For BaS (rock salt), the biaxial strain in the (111) plane giving an in-plane stress of 0.462 GPa (within 0.100 GPa) is determined by a series of PET-OMat-S+D3(BJ) runs in UPET. Calculations are available for -1.5, -0.75, +0.75 and +1.5 % only.

Starting at −0.75 %, a value of −0.509 GPa is obtained. The result is too low, and more stretching needs more tensile stress. The next setting is therefore +0.75 %, for which 0.497 GPa is obtained. This result lies within the tolerance, so no further runs are made. An interpolation between the runs gives about +0.698 % as the setting for exactly 0.462 GPa.